This part asks at which share of Sc replaced by In the maximum zone-centre vibration frequency of ScN (rock salt) comes to 490.4 cm⁻¹, with a tolerance of 3.0 cm⁻¹. To answer this, calculations were run with PBEsol in Quantum ESPRESSO 7.5. No settings other than 0, 25, 50, 75 and 100 % can be used in the calculations.

A first run is made at 50 %, and it gives 509.1 cm⁻¹.

Because the result is too high and the direction is not yet known, a second run is made at 75 %. This gives 489.0 cm⁻¹. Since this lies within the tolerance, no further runs are needed.